The question addressed here is what thickness of a film with (111) faces gives Rb2S (antifluorite) an electron affinity of 1.112 eV, within 0.008 eV. It is answered by a sequence of HSE06@PBE calculations in GPAW. The crystal structures had been relaxed with r2SCAN before these calculations were performed. Calculations are available only at the following settings: 4.5, 9, 13.6 and 18.1 Å.

The search begins at 9 Å, where the result is 1.027 eV.

As the result falls short of the target and the direction of change is not yet known, a further run follows at 13.6 Å, giving 0.985 eV.

The change went the wrong way. The setting is therefore moved to the other side, to 4.5 Å, where the result is 1.114 eV.

The deviation from the target is within the tolerance, and the search stops here.